This section traces a search for the share of Na replaced by Li at which the volume per atom of NaBr (rock salt) equals 20.0 Å³, within 0.3 Å³, based on PBEsol calculations performed in Quantum ESPRESSO. Calculations are available only at the following settings: 0, 25, 50, 75 and 100 %.

The search opens with a run at 0 %, which gives 26.1 Å³. With the extreme setting already giving too high a value, the search can only proceed in one direction. The next run therefore uses 50 %, and the value it gives is 23.2 Å³. The change was in the right direction but too small, so we go on to 100 % and obtain 19.8 Å³. With 19.8 Å³ at 100 %, the target is met, and the search is complete after three runs. To reach exactly 20.0 Å³, an interpolation between the runs suggests a setting of about 97.1 %.

The table below lists every run described above, in the order in which it was carried out.

```
share replaced (%),volume per atom (Å³)
0,26.1
50,23.2
100,19.8
```